We look for a crystal with a minimum direct gap of 0.415 eV, within 0.050 eV. There are 13 crystals of three elements to choose from. Each candidate is calculated on its own, with LDA in PySCF 2.15.1. Structure relaxation was a separate step. It used another method, r2SCAN.

The mean atomic mass of each candidate is already known. It is listed below.

| candidate | structure | mean atomic mass (u) |
|---|---|---|
| HfRhBi | half-Heusler | 163.5 |
| Al5As3P2 | I-4m2 | 42.2 |
| HfSn3O8 | Cmmm | 55.2 |
| GaTlSe2 | I4/mcm | 108.0 |
| ZnSiP2 | P-4m2 | 38.9 |
| GaTlTe2 | I4/mcm | 132.3 |
| HfRhSb | half-Heusler | 134.4 |
| HfGaAu | half-Heusler | 148.4 |
| BaTiO3 | cubic perovskite | 46.6 |
| Ge3Te2Se | P-3m1 | 92.0 |
| GaTlS2 | I4/mcm | 84.6 |
| ZrSeO | half-Heusler | 62.1 |
| Hf2Si3C5 | P3m1 | 50.1 |

This rule holds for crystals of three elements in earlier results: if the mean atomic mass is higher, the minimum direct gap is mostly smaller. It guides the search.

The search begins with Ge3Te2Se, which gives 0.300 eV. The value is below the target. So the next crystal should have a lower mean atomic mass. ZrSeO has 62.1 u, and it gives 1.197 eV. The linear estimate for the mean atomic mass is about 88.2 u. No crystal left matches it exactly. GaTlS2 comes closest with 84.6 u and gives 0.444 eV. This value is close enough to 0.415 eV. We have found our crystal.